This search covers 14 crystals of two elements. We seek a Debye temperature of 273.8 K within 20.0 K. Each candidate is calculated in turn with PBE in VASP 6.6.1. The table lists the volume per atom of each candidate, taken from earlier calculations.

<table>
<tr><th>candidate</th><th>structure</th><th>volume per atom (Å³)</th></tr>
<tr><td>CuPd3</td><td>Cu3Au type</td><td>14.5</td></tr>
<tr><td>TaC</td><td>zinc blende</td><td>14.1</td></tr>
<tr><td>PdIr</td><td>P4/mmm</td><td>14.8</td></tr>
<tr><td>ScCu</td><td>CsCl type</td><td>17.4</td></tr>
<tr><td>LiF</td><td>rock salt</td><td>8.4</td></tr>
<tr><td>RuS2</td><td>Pa-3</td><td>15.0</td></tr>
<tr><td>AgPt</td><td>P4/mmm</td><td>16.5</td></tr>
<tr><td>ScPt3</td><td>Cu3Au type</td><td>16.1</td></tr>
<tr><td>AgAu</td><td>P4/mmm</td><td>17.8</td></tr>
<tr><td>AlN</td><td>NiAs type</td><td>8.6</td></tr>
<tr><td>PtSi</td><td>Pnma</td><td>15.4</td></tr>
<tr><td>LuGa3</td><td>Cu3Au type</td><td>18.8</td></tr>
<tr><td>SnS2</td><td>Fd-3m</td><td>24.4</td></tr>
<tr><td>SiSe2</td><td>I-42d</td><td>27.4</td></tr>
</table>

In earlier results for crystals of two elements, a lower Debye temperature mostly comes with a larger volume per atom. Candidates are chosen with this in mind. The first candidate is PdIr. Its Debye temperature comes out at 354.4 K. This is too high, so a crystal with a larger volume per atom is next: ScPt3, with 16.1 Å³. It gives 315.8 K. A straight line through the last two results puts the target at a volume per atom of about 17.5 Å³. Of the remaining candidates, ScCu comes nearest, at 17.4 Å³. It gives 356.9 K. For ScCu, the value went the wrong way. The volume per atom alone does not decide the result. We continue. Since the value is too high, we try LuGa3. Its volume per atom of 18.8 Å³ is larger. The result is 261.6 K. The target is met by LuGa3, at 261.6 K. In total, we made four runs.